**Searching crystals of four elements for a target bulk modulus**

This section looks for a crystal among 15 crystals of four elements whose bulk modulus is 80.69 GPa, within 7.00 GPa. Candidates are calculated one after another with PET-OMAD-S in UPET. Earlier calculations give the volume per atom for every candidate, as listed here.

```
candidate           volume per atom (Å³)
GaIn5As3P3 (Cm)                   25.859
Zn6Te2SeS3 (Pmm2)                 22.490
Zn3HgTe2Se2 (P3m1)                26.662
Cu2BiSbS4 (Pmn2_1)                20.565
Zn3CdHgS5 (R3m)                   21.417
TiNbSi3Ge (C2)                    14.503
Ta2ReMoP4 (Pmm2)                  14.634
Ti2Mo2CN3 (R3m)                    9.696
AlInSbAs (P3m1)                   28.599
TiAlWC (P6_3mc)                   13.151
LaYV2O8 (I-4m2)                   14.225
ScHfTi2Si4 (Pm)                   15.774
Ga2InSbN2 (P3m1)                  16.816
GaAgHg2S4 (Pmn2_1)                23.061
PdPtSiGe (Pm)                     15.364
```

For crystals of four elements, earlier results suggest that the bulk modulus is mostly lower where the volume per atom is larger. Candidates are chosen with this in mind.

The search begins with Zn3CdHgS5, which gives 67.26 GPa. That is too low, so a crystal with a smaller volume per atom comes next: Cu2BiSbS4, with 20.565 Å³. It gives 57.39 GPa. Contrary to the rule of thumb, Cu2BiSbS4 took the value further from the target. Clearly volume per atom does not decide everything, and the search continues. With the result too low, Ga2InSbN2 follows, having a smaller volume per atom of 16.816 Å³. It gives 83.24 GPa. Here the search is complete. This is the crystal that matches 80.69 GPa.